# Biaxial strain in the (010) plane needed to reach a target volume per atom for Si2GeSn (Pm)

Goal: find the biaxial strain in the (010) plane at which Si2GeSn (Pm) has a volume per atom of 25.32 Å³ within 0.08 Å³, using r2SCAN calculations in the unnamed plane-wave code. Sampling is restricted to 0, +1.5, +3 and +4.5 %, with nothing in between.

Starting at 0 % yields 24.18 Å³.

It is known that stretching a crystal usually gives it more volume. With the current value too low, that points to +1.5 %, and the run there gives 24.71 Å³.

From the last two results, a straight line suggests roughly +3.2 %. The nearest choice is +3 %, which gives 25.30 Å³.

The target of 25.32 Å³ is met within the tolerance, and the search is complete after three runs.

Each run named in the text is listed here, earliest first.

| strain (%) | volume per atom (Å³) |
|---|---|
| 0 | 24.18 |
| 1.5 | 24.71 |
| 3 | 25.30 |